# Determination of the thickness of a film with (100) faces at which Zr3Ga2 (P4/mbm) attains a specified density of states near the Fermi level

This entry determines, by calculations with PBEsol in GPAW, the thickness of a film with (100) faces that brings the density of states near the Fermi level of Zr3Ga2 (P4/mbm) to 1.588 states/eV per atom within 0.020 states/eV per atom. Only the settings 3.6, 7.3, 10.9 and 14.5 Å may be used for the runs.

Starting at 7.3 Å, one obtains 1.424 states/eV per atom. The value falls short of the target. As one run does not reveal the direction, 3.6 Å is tried next, giving 1.578 states/eV per atom. This falls within the tolerance of the target, so the search ends.